## Identifying one of the crystals that contain aluminium with a specified band gap

Among 10 crystals that contain aluminium, a crystal with a band gap of 0.50 eV is sought, within a tolerance of 0.07 eV. Each candidate is calculated in turn, with PBE+D3(BJ) in VASP 6.6.1. From previous calculations, the following values of the formation energy are known for the candidates.

| candidate | formation energy (eV/atom) |
|---|---|
| AlGaIn2Se6 (Cm) | -0.555 |
| AlAuO2 (P3m1) | -1.343 |
| MnAlGaSe4 (R3m) | -0.527 |
| ScAlTeSe2 (R3m) | -1.043 |
| ScAlCl6 (R3) | -1.934 |
| NbAlAs2Br2 (Pm) | -0.436 |
| Al5GaTl6Se9S3 (P31m) | -0.369 |
| AlIn3O6 (R3) | -1.965 |
| Al2SeS (P2_1/m) | -0.727 |
| Al3Ga3Sb2N4 (Amm2) | -0.220 |

Earlier results for crystals that contain aluminium show that those with a higher formation energy mostly have a smaller band gap. This trend guides the choice of candidates here.

The first calculation, for Al2SeS, yielded 1.49 eV.

The result exceeds the target. The next candidate is therefore Al3Ga3Sb2N4, whose formation energy is higher at -0.220 eV/atom. Its result was 0.00 eV.

A linear estimate from the last two results placed the target at a formation energy of about -0.390 eV/atom. The nearest candidate left was Al5GaTl6Se9S3 (-0.369 eV/atom), which gave 0.48 eV.

The result matches the target of 0.50 eV, so this is the crystal that was looked for. The search took three runs.